Runs at different values of the share of Sc replaced by Y were performed with r2SCAN in the unnamed plane-wave code in order to bring the effective electron mass of Sc3Ga2InN6 (Cm) to 0.474 mₑ, within 0.008 mₑ. Runs are possible at 0, 33.3, 66.7 and 100 % only, and no other settings were considered.

The first calculation, at 0 %, gives 0.492 mₑ. Since the value at the extreme setting used first was too high, the search was continued on the only remaining side, with 66.7 %. A value of 0.206 mₑ was obtained. The target is bracketed by the runs at 0 % and 66.7 %. A calculation at 33.3 %, between the two, gives 0.471 mₑ. The target value, 0.474 mₑ, is thus reached within the tolerance, and the search was stopped.